The task is to find the share of Sn replaced by Ge that brings the volume per atom of HfSn3O8 (P2/m) to 12.528 Å³, within 0.100 Å³. Each run is a calculation with MACE-MPA-0 in MACE. The choice of setting is limited. A run can be made at 0, 33.3, 66.7 and 100 % only.

At 33.3 %, the starting point, the value is 11.899 Å³.
The result lies too low. A single run cannot tell us the direction. A second run at 0 % gives 12.594 Å³.
The target of 12.528 Å³ is thus met. The search required two runs.